This section looks for an electronic permittivity of 9.15, to within 0.10, among 8 crystals of space group Fd-3m. The electronic permittivity of each candidate is computed separately with PBEsol in the unnamed code.

The following table gives each candidate with its band gap, taken from earlier calculations.

| candidate | band gap (eV) |
|---|---|
| TiO2 | 3.3 |
| ScInN2 | 1.6 |
| Lu2Zr2O7 | 2.2 |
| GeO2 | 2.8 |
| Si3N4 | 3.3 |
| Lu2Hf2O7 | 2.5 |
| Ge3N4 | 2.1 |
| Y2Ti2O7 | 2.9 |

Since earlier results for crystals of space group Fd-3m mostly pair a larger band gap with a lower electronic permittivity, the candidates are chosen accordingly. For the first candidate, TiO2, the electronic permittivity comes out as 3.21. This lies below the target. With its smaller band gap of 1.6 eV, ScInN2 is calculated next and gives 9.19. This result lies within the tolerance, so this crystal is the one looked for.